## Setting the band gap of SiGe (zinc blende) by varying the biaxial strain in the (001) plane

At which biaxial strain in the (001) plane does the band gap of SiGe (zinc blende) come to 0.846 eV, within 0.008 eV? This is determined with G0W0@PBE in VASP. Prior to these calculations, the structures had been relaxed with PBEsol. Calculations are available for -1.5, -1, -0.5 and 0 % only.

The first calculation, at -0.5 %, results in 0.956 eV. This is too high, and the direction of the required change is not known from one run, so a second run is made at 0 %. It gives 1.010 eV. From the last two runs, a straight line suggests about -1.52 %. The closest setting available is -1.5 %, which yields 0.842 eV. The target of 0.846 eV is met within the tolerance, and the search is stopped.